Screening arsenic-doped crystals that contain oxygen by substitution energy

Which of 13 arsenic-doped crystals that contain oxygen has a substitution energy of 6.20 eV, within 0.30 eV? This is found by calculations with PBEsol in VASP, one candidate at a time.

Earlier work provides change in volume per atom for each candidate, as listed in the following table.

```
candidate  crystal structure                      defect  change in volume (%)
In2PO5                   P-1  As-doped, cell of 32 atoms                  6.12
Be5SO4                   R3m  As-doped, cell of 40 atoms                  0.25
LiInO2                  R-3m  As-doped, cell of 28 atoms                  7.08
BaTiO3                  Amm2  As-doped, cell of 40 atoms                  5.07
ZnSnBi2O6                 R3  As-doped, cell of 40 atoms                  0.69
HfSO                   P2_13  As-doped, cell of 24 atoms                  0.86
HfIrRu2O8               Immm  As-doped, cell of 24 atoms                  5.82
Si2N2O                Cmc2_1  As-doped, cell of 30 atoms                  2.46
TaPO5                   C2/c  As-doped, cell of 28 atoms                  1.76
LaCO                    C2/m  As-doped, cell of 24 atoms                  3.09
Mg4ZnO5                 C2/m  As-doped, cell of 30 atoms                  8.47
Mg7ZnO8                 P2/m  As-doped, cell of 32 atoms                  7.96
Ca3SiO5                  R3m  As-doped, cell of 27 atoms                  7.25
```

Earlier results are available for arsenic-doped crystals that contain oxygen. They show that those with a larger change in volume per atom mostly have a higher substitution energy, and the candidates are chosen accordingly.

1. For As-doped TaPO5, taken first, a substitution energy of 4.14 eV is found.
2. Too low a value is found. Next comes As-doped LaCO, whose change in volume per atom is larger, at 3.09 %. The result is 1.90 eV.
3. The result for As-doped LaCO does not follow the rule of thumb. It is further from the target. More than the change in volume per atom must matter. The search continues. A result below the target calls for a crystal with a larger change in volume per atom. The next candidate, As-doped Ca3SiO5 (7.25 %), gives 7.48 eV.
4. A straight line through the last two results puts the target at a change in volume per atom of about 6.30 %. Of the crystals left, As-doped In2PO5 comes nearest, with 6.12 %. It gives 6.26 eV.

With this crystal, the search is complete after four runs.